**Finding the strain along [001] under uniaxial stress that gives Zr2Hf3N5 (C2/m) the wanted density**

At which strain along [001] under uniaxial stress does the density of Zr2Hf3N5 (C2/m) reach 11.139 g/cm³, within 0.007 g/cm³? To answer this, we ran PBE calculations in VASP 6.6.1. Runs exist for -2.4, -1.6, -0.8 and 0 % and for no other settings.

The search begins at 0 %, with a result of 11.040 g/cm³. The value so far is too low. Since stretching a crystal usually lowers its density, the next setting to try is -1.6 %, which gives 11.139 g/cm³. This is close enough to the target of 11.139 g/cm³, and the search ends after two runs.